Target: a band gap of 3.871 eV, within 0.200 eV, among 10 crystals that contain zirconium. Each candidate is calculated with RPBE in VASP, one after the other. Earlier calculations provide the mean nearest-neighbour distance for the candidates as follows.

| candidate | structure | mean nearest-neighbour distance (Å) |
|---|---|---|
| BaSrZr2O6 | Fm-3m | 2.2928 |
| ZrSiC2 | P3m1 | 2.0098 |
| ZrSiO4 | P-3m1 | 1.7631 |
| ZrHfPb2O6 | P4mm | 2.1558 |
| ZrHfSi2O8 | I-4m2 | 1.7321 |
| ZrHfWN3 | P3m1 | 2.2338 |
| ZrNb2V3N6 | P3m1 | 2.1562 |
| ZrHf | Cmmm | 3.1262 |
| ZrTi3Si4 | Pm | 2.5318 |
| ZrTi2VSi2Ge2 | Pmm2 | 2.5977 |

In crystals that contain zirconium, the band gap is mostly smaller when the mean nearest-neighbour distance is larger, as earlier results show. The search uses this trend to pick candidates.

1. The first run, for ZrHfSi2O8, yields a band gap of 4.612 eV.
2. The result lies above the target. Next is ZrSiC2, whose mean nearest-neighbour distance of 2.0098 Å is larger, and the calculation gives 0.687 eV.
3. The linear estimate from the last two results is a mean nearest-neighbour distance of about 1.7845 Å. The closest remaining candidate is ZrSiO4, with 1.7631 Å. It gives 4.009 eV.

The value meets the target 3.871 eV within the tolerance, so this crystal is the result of the search.